# Finding the right biaxial strain in the (100) plane for a chosen strain normal to the plane in Al2SiO5 (Pnma)

At which biaxial strain in the (100) plane does the strain normal to the plane of Al2SiO5 (Pnma) reach -2.555 %, within 0.300 %? Calculations with rigid-ion Morse in LAMMPS can answer this. Runs were possible at a fixed set of settings only. These were -3, -1.5, +1.5 and +3 %.

At -1.5 %, the calculation gives 1.622 %. It is known that a crystal that is stretched in a plane usually gets thinner across it. With the value too high, the search turns to +1.5 %. The result there is -1.569 %. A linear estimate from the last two results points to about +2.4 %. We run the closest setting, +3 %, and get -3.094 %. The best the search can offer is +3 %, with -3.094 %. It is not within the tolerance. The target of -2.555 % lies between the results for the neighbouring settings +1.5 % and +3 %. On a straight line between those results, it would be reached at about +2.5 %.